To find which of 11 crystals that contain gallium reaches a longitudinal speed of sound of 5.4 km/s within 0.1 km/s, the candidates are calculated in turn with MACE-MPA-0 in MACE 0.3.16.

The table below lists the mean nearest-neighbour distance of each candidate, taken from earlier calculations.

| candidate | structure | mean nearest-neighbour distance (Å) |
|---|---|---|
| GdGa3O6 | C2/m | 1.92 |
| Ga12BiSb4AsP6 | Cm | 2.45 |
| AlGa3SbAs3 | Amm2 | 2.51 |
| GaIn5SbAs4P | Pm | 2.63 |
| Ga3In5Ir4 | P-43m | 2.69 |
| Mn6AlGaC2 | Fm-3m | 2.09 |
| Mn3Ga4 | Immm | 2.54 |
| GaRh5P | P4/mmm | 2.48 |
| Al2Ga4PN5 | P3m1 | 1.97 |
| Y3ScGaInN6 | Cm | 2.26 |
| AlGa5SbAs5 | P3m1 | 2.50 |

For crystals that contain gallium, earlier results indicate that the longitudinal speed of sound is mostly lower where the mean nearest-neighbour distance is larger. The search uses this to decide which candidate to try. Starting with Al2Ga4PN5, the calculated longitudinal speed of sound is 6.9 km/s. Since the value is too high, a candidate with a larger mean nearest-neighbour distance is chosen next. This is Y3ScGaInN6, whose mean nearest-neighbour distance is 2.26 Å, and its result is 5.7 km/s. Because the value is too high, the search turns to Ga12BiSb4AsP6, which has a larger mean nearest-neighbour distance (2.45 Å). The calculation gives 4.3 km/s. At this point the workflow stops. The rule used to choose candidates, together with the results gathered, places the wanted mean nearest-neighbour distance between 2.26 Å and 2.45 Å. None of the candidates not yet computed has a value in that interval, so no further run is started. The nearest result was that of Y3ScGaInN6, 5.7 km/s.